Among 10 crystals of space group C2/m, the task is to find one with a mean nearest-neighbour distance of 2.5707 Å, within 0.0300 Å. The mean nearest-neighbour distance is calculated with PET-OMat-S in UPET, one candidate at a time. For each candidate, the mean atomic mass is already known and is given in the following table.

```
candidate  mean atomic mass (u)
Zr3SiO8                      36
Fe3Ni2Pd                     65
TiWSn6                      118
TiNi4Mo                      63
ZrCS                         45
Li2VGaO4                     25
Co2AuBiO4                    73
Si3Ge                        39
CoNi2                        59
Ni2Ag3                       88
```

Earlier results for crystals of space group C2/m show that those with a higher mean atomic mass mostly have a larger mean nearest-neighbour distance. This guides the choice of candidates.

The search begins with ZrCS. Its mean nearest-neighbour distance is 1.9167 Å. That is too low. A candidate with a higher mean atomic mass is needed, so Ni2Ag3 (88 u) comes next and gives 2.5680 Å. This is the crystal the search was looking for.